**Tuning the ionisation energy of AlN (P6_3/mmc) through the thickness of a film with (0001) faces**

The ionisation energy of AlN (P6_3/mmc) should come to 5.737 eV, within 0.001 eV. I searched for the thickness of a film with (0001) faces that does this, using LDA in ABINIT 10.8.3. All crystal structures come from an earlier relaxation with PBE. The calculations can only be done at 6.3, 8.4, 10.5 and 12.6 Å, so those are the values to pick from.

I started at 10.5 Å. That gave 5.666 eV.

The value was too low. With one point I didn't know the direction, so I tried 6.3 Å. That gave 5.740 eV.

The target lies between the results at 6.3 Å and 10.5 Å. So I tried 8.4 Å, which lies between them. It gave 5.737 eV.

This lies within the tolerance of the target. The search took three runs.